### A search among films that contain germanium for a given ionisation energy

Among 12 films that contain germanium, we look for an ionisation energy of 7.78 eV, within 0.10 eV, and run PBE in GPAW 26.7.0 with local orbitals on one candidate at a time. Previous calculations supply the band gap for each candidate, listed here.

| candidate | crystal structure | film | band gap (eV) |
|---|---|---|---|
| GeSnO4(010) | P2_1/c | 7.0 Å | 1.6 |
| SiGe2Sn(11-20) | R3m | 6.3 Å, H-capped | 1.3 |
| Ge2N2O(010) | Cmc2_1 | 11.7 Å | 1.8 |
| Na2ZnGeO4(010) | C2/m | 7.6 Å | 1.2 |
| Si3Ge2SnC2(11-20) | P3m1 | 3.6 Å | 0.7 |
| GeSnTeS(11-20) | R3m | 6.3 Å | 0.7 |
| Si2Ge(010) | Imm2 | 17.7 Å, H-capped | 0.9 |
| GeTe(11-20) | R3m | 10.6 Å | 0.7 |
| SiGe2Sn3C6(010) | Cm | 10.2 Å | 0.5 |
| GeSnN2(010) | Ima2 | 7.8 Å | 1.1 |
| GeO2(001) | P4_12_12 | 5.5 Å | 2.3 |
| GeSe2(110) | I-42d | 15.0 Å | 1.4 |

The search draws on earlier results for films that contain germanium, in which the ionisation energy is mostly higher where the band gap is larger. We begin with Si2Ge(010), which gives 4.43 eV. The result falls short of the target. We therefore pick GeO2(001), whose band gap is larger at 2.3 eV, and obtain 7.85 eV. It is the crystal the search is after, so no further candidate is checked.